The task: find, among 14 crystals of three elements, a crystal whose minimum direct gap is 0.99 eV within 0.20 eV. We run GLLB-SC in GPAW, one candidate at a time. The atoms sit where a prior PBE relaxation put them.

The mean atomic mass of each candidate is already known and listed here.

<table>
<tr><th>candidate</th><th>structure</th><th>mean atomic mass (u)</th></tr>
<tr><td>MgCu2O4</td><td>I4_1/a</td><td>30.77</td></tr>
<tr><td>Rb2TeBr6</td><td>Fm-3m</td><td>86.44</td></tr>
<tr><td>YAl3N4</td><td>P3m1</td><td>28.23</td></tr>
<tr><td>Ga6As5P</td><td>Cm</td><td>68.66</td></tr>
<tr><td>LiNbO3</td><td>R3m</td><td>29.57</td></tr>
<tr><td>Ga2InP3</td><td>Cmc2_1</td><td>57.86</td></tr>
<tr><td>NaNbO3</td><td>R3m</td><td>32.78</td></tr>
<tr><td>GeSnN2</td><td>Ima2</td><td>54.84</td></tr>
<tr><td>HfSnO4</td><td>P2_1/c</td><td>60.20</td></tr>
<tr><td>Zn3SeS2</td><td>P3m1</td><td>56.54</td></tr>
<tr><td>Ca2TeSe</td><td>R-3m</td><td>71.68</td></tr>
<tr><td>Zn2SeS</td><td>P6_3mc</td><td>60.45</td></tr>
<tr><td>Al5GaN6</td><td>P31m</td><td>24.06</td></tr>
<tr><td>Cd4Te3Se</td><td>P-43m</td><td>113.93</td></tr>
</table>

For crystals of three elements, earlier results point to a pattern: when the mean atomic mass is higher, the minimum direct gap is mostly smaller. We choose candidates with that in mind.

1. First up is Ca2TeSe, which gives 4.05 eV.
2. Since that is too high, we choose Cd4Te3Se, with a higher mean atomic mass of 113.93 u, and obtain 1.13 eV.

The search ends with Cd4Te3Se at 1.13 eV, after two runs.